We determine the pressure at which the density of GaIn3TeSe3 (P3m1) reaches 5.640 g/cm³ within 0.020 g/cm³, using PBE+D3(BJ) calculations in GPAW. We considered exclusively the values 0, 0.5, 1 and 2 GPa.

The first run, at 0 GPa, gives 5.506 g/cm³.

At this stage the result is too low. It is known that pressure raises the density. The search therefore moves to 0.5 GPa, which yields 5.603 g/cm³.

Still short of the target after a step in the right direction, the search continues at 1 GPa, yielding 5.691 g/cm³.

Since neither 0.5 GPa nor 1 GPa gives a result within the tolerance, no setting is found, even though these neighbours bracket the target of 5.640 g/cm³. The closest is 0.5 GPa, at 5.603 g/cm³. By linear interpolation, the target corresponds to about 0.71 GPa.